The question is which of 8 crystals of space group P-43m that contain carbon reaches a shear modulus of 94.09 GPa, with a tolerance of 5.00 GPa. PBE calculations in the unnamed plane-wave code test one candidate at a time. The table lists the mean nearest-neighbour distance for each candidate, taken from earlier calculations.

```
candidate	mean nearest-neighbour distance (Å)
Ge5C3	2.10
Ge3C5	1.78
Si7C	2.14
GePb4C3	2.42
SnC7	1.72
SiSn3C4	2.03
Ge7C	2.26
GeSn4C3	2.30
```

Within crystals of space group P-43m that contain carbon, mean nearest-neighbour distance and shear modulus mostly move in opposite directions in earlier results, with a larger mean nearest-neighbour distance giving a lower shear modulus. This guides which candidate comes next.

The first candidate is Ge7C, and its shear modulus comes out as 48.97 GPa. That lies below the target. Choosing a smaller mean nearest-neighbour distance leads to Ge5C3, at 2.10 Å, which gives 93.59 GPa. This crystal is the one that was looked for, so the search ends here.